The aim of this series is to determine at which share of Cl replaced by Br the volume per atom of AgCl (rock salt) reaches 22.1 Å³, within 0.1 Å³. Calculations with r2SCAN in the unnamed plane-wave code are used to answer this. The runs are restricted to 0, 25, 50, 75 and 100 %, and no other settings are available.

The initial run was made at 50 % and produced 22.8 Å³. The result lies above the target. Since one run alone does not indicate the direction of change, a further calculation was performed at 0 %. It gave 21.3 Å³. A straight line through the last two runs reaches the target at about 27 %. The nearest available setting is 25 %, which gave 22.1 Å³. At 25 %, the result of 22.1 Å³ lies within the tolerance, and the search was concluded after three runs.